Calculations with MACE-MPA-0 in MACE are run on one candidate at a time to find which of 11 crystals of space group I-4 has a shear modulus of 16 GPa, within 2 GPa.

Earlier calculations supply the volume per atom for the candidates, tabulated here.

```
candidate   volume per atom (Å³)
GaPO4                      16.02
ZrHfNbGeO8                 10.96
MgZnGe2Sb4                 30.82
Ga4InSb5                   30.98
AlGaAg2Te4                 31.73
Cu4SiGeO8                  11.97
B2AsPO8                    11.72
Al4As3PO16                 17.22
MgZnPb2Sb4                 34.86
NaGa2AgTe4                 33.57
HfWS4                      26.01
```

Earlier results for crystals of space group I-4 show that those with a larger volume per atom mostly have a lower shear modulus, which guides the choice.

1. The first candidate is Ga4InSb5, with a shear modulus of 24 GPa.
2. The last result is too high, so a crystal with a larger volume per atom comes next: MgZnPb2Sb4, at 34.86 Å³. It gives 9 GPa.
3. A straight line through the last two results puts the target at a volume per atom of about 33.05 Å³. Of those left, NaGa2AgTe4 comes nearest (33.57 Å³) and gives 9 GPa.
4. Too low, so the search moves to a smaller volume per atom and takes AlGaAg2Te4, with 31.73 Å³. The result is 15 GPa.

The result is close enough to the target, and the search among crystals stops here.